**Finding a crystal with a chosen maximum zone-centre phonon frequency without LO shift among crystals of space group P3m1**

Which of these 12 crystals of space group P3m1 has a maximum zone-centre phonon frequency without LO shift of 173.7 cm⁻¹, within 10.0 cm⁻¹? We calculate the maximum zone-centre phonon frequency without LO shift for one candidate at a time, using MACE-MPA-0 in MACE.

Here is the mean nearest-neighbour distance for each candidate, as found in earlier calculations:

| candidate | mean nearest-neighbour distance (Å) |
|---|---|
| Cd4Te3Se | 2.81 |
| HfTi3Nb2N6 | 2.17 |
| Al3CoRh | 2.48 |
| TiPd6Si3Ge3 | 2.53 |
| In3SbAsP | 2.67 |
| GaAlSb2 | 2.69 |
| Co2BrN | 1.95 |
| Pt7SiGe | 2.52 |
| Be2Cd2TeS3 | 2.30 |
| Al6AsP5 | 2.38 |
| NiPdGe | 2.43 |
| AlGa3P4 | 2.39 |

To choose well, we use what earlier results show for crystals of space group P3m1, namely that a larger mean nearest-neighbour distance mostly comes with a lower maximum zone-centre phonon frequency without LO shift.

Our first candidate, Pt7SiGe, gives 298.8 cm⁻¹. To bring the value down, we go to a crystal with a larger mean nearest-neighbour distance: Cd4Te3Se, at 2.81 Å. This gives 170.1 cm⁻¹. We have found our crystal, so the search is finished.